To find the pressure at which GaNi2Ru (Heusler) has a maximum atomic spin moment of 0.69 μB within 0.01 μB, runs at several settings are calculated with PBE in FLEUR MaX-R8.1. Calculations are available only at 0, 4, 8 and 12 GPa.

The calculation at 8 GPa, the first in the series, gives 0.59 μB. As the value falls short of the target and the direction is not yet known, the next run is at 12 GPa. It gives 0.56 μB. Since the value moved away from the target, a run on the other side is made at 4 GPa. It yields 0.62 μB. The direction was right, but the step was too short. A run at 0 GPa, further along, gives 0.69 μB. That is close enough to the target of 0.69 μB, and the search stops here.